Which of 10 crystals that contain lithium has a maximum zone-centre phonon frequency without LO shift of 398.6 cm⁻¹, within 10.0 cm⁻¹, is determined by calculating the maximum zone-centre phonon frequency without LO shift for one candidate at a time with PET-OMat-S in UPET 0.3.1.

For each candidate, the bulk modulus has been obtained in earlier calculations. The values are as follows.

| candidate | bulk modulus (GPa) |
|---|---|
| LiNdMgHg (F-43m) | 39.0 |
| Li3Au5 (P3m1) | 65.1 |
| Li2IBr (R3m) | 15.7 |
| Li2TaAsO6 (P4/m) | 162.2 |
| Li2MnCoP2 (P-4m2) | 72.0 |
| Li3Ti2Ir3B (R3m) | 140.9 |
| LiMn2NiSb2 (R3m) | 69.1 |
| LiGaTeS (Aem2) | 29.3 |
| Li18Si3Sn5 (P3m1) | 32.3 |
| Li2FeTe2 (P-4m2) | 24.6 |

Earlier results for crystals that contain lithium show that those with a higher bulk modulus mostly have a higher maximum zone-centre phonon frequency without LO shift. For crystals that contain lithium, this is used to guide the choice.

The search starts with Li3Ti2Ir3B, which gives 698.7 cm⁻¹.

A lower bulk modulus is sought because the last value is too high. The candidate Li3Au5 (65.1 GPa) is taken and gives 393.8 cm⁻¹.

This crystal is therefore the one sought, and the search ends after two runs.